I looked among 13 crystals of space group P4mm that contain iodine for a band gap of 3.2 eV, within 0.2 eV. The band gap was calculated for one candidate after another, with PBE in VASP 6.6.1. For each candidate, the volume per atom is already known from earlier calculations. I collect these values in the following table.

| candidate | volume per atom (Å³) |
|---|---|
| InTlIBr | 36.28 |
| Fe2SeI2O | 22.58 |
| RbNaHI | 35.15 |
| Zr2Ge2PI | 20.99 |
| Hf2Si2PI | 19.98 |
| CsRbICl | 50.58 |
| CsSrICl2 | 43.83 |
| CsNaHI | 38.14 |
| In2Tl2IBr2Cl | 35.23 |
| Hf2Ge2PI | 20.57 |
| Hf2Sn2PI | 22.74 |
| Co2SeI2O | 22.29 |
| KLiHI | 28.26 |

Among crystals of space group P4mm that contain iodine, earlier results show that those with a larger volume per atom mostly have a larger band gap. I used this to guide the choice.

1. For the first candidate, Zr2Ge2PI, the band gap is 0.0 eV.
2. That is too low, so I turned next to a crystal with a larger volume per atom: CsNaHI, whose volume per atom is 38.14 Å³. It gives 3.1 eV.

This is the crystal sought, with a value that matches 3.2 eV within the tolerance.